**Finding the biaxial strain in the (10-10) plane that gives Cs4ZrHfI12 (R-3m) a set density**

Task: find the biaxial strain in the (10-10) plane at which the density of Cs4ZrHfI12 (R-3m) reaches 5.104 g/cm³ within 0.010 g/cm³, using PBEsol calculations in the unnamed plane-wave code. Only the settings -2, -1, 0, +1 and +2 % are available for runs.

The run at 0 % comes out at 5.034 g/cm³. So far the value is too low, and stretching a crystal usually lowers its density. This points to -2 %, giving 5.164 g/cm³. Drawing a straight line through the last two results gives roughly -1.1 %. The closest setting, -1 %, yields 5.101 g/cm³. The result is close enough to 5.104 g/cm³, so the search is complete after three runs.